The search asks which of 13 indium vacancies in crystals that contain arsenic has a defect formation energy of 0.85 eV, within 0.07 eV. The defect formation energy is calculated with SevenNet-l3i5 in SevenNet, one candidate at a time.

The table below shows the outward shift of the neighbours of every candidate, as known from earlier calculations.

```
candidate	crystal structure	defect	mean outward shift of neighbours (Å)
In5AsP4	R3m	In vacancy (site 5 of 5), cell of 29 atoms	-0.2
In3AsP2	P3m1	In vacancy (next to 1 As and 3 P), cell of 23 atoms	-0.2
Al2In2AsP3	R3m	In vacancy (next to 4 P), cell of 31 atoms	-0.3
GaIn5SbAs5	P3m1	In vacancy (site 1 of 5), cell of 47 atoms	-0.3
In3Sb2As	I-4m2	In vacancy (next to 4 Sb), cell of 29 atoms	-0.4
GaIn3As2P2	P3m1	In vacancy (next to 4 P), cell of 31 atoms	-0.2
AlInAs2	Cm	In vacancy (site 2 of 3), cell of 23 atoms	-0.4
GaInAs2	R3m	In vacancy, cell of 27 atoms	-0.4
In8As7P	I-42m	In vacancy (next to 3 As and 1 P), cell of 31 atoms	-0.3
In7SbAs6	I-4m2	In vacancy (site 4 of 4), cell of 27 atoms	-0.4
AlGaIn4As6	Cm	In vacancy (site 2 of 2), cell of 35 atoms	-0.3
In4Sb3As	P-43m	In vacancy, cell of 31 atoms	-0.3
In2AsN	R3m	In vacancy (3-fold site), cell of 51 atoms	0.6
```

For indium vacancies in crystals that contain arsenic, earlier results show that the outward shift of the neighbours and the defect formation energy mostly rise together, with a larger outward shift of the neighbours usually meaning a higher defect formation energy. This pattern guided which candidates were tried. For the In vacancy in In8As7P, the first crystal tried, the result is 1.89 eV. Since the value lies above the target, the search moves to a smaller outward shift of the neighbours and takes the In vacancy in In3Sb2As (-0.4 Å), which yields 0.89 eV. With this the search ended, since this crystal meets the target of 0.85 eV, after two runs in total.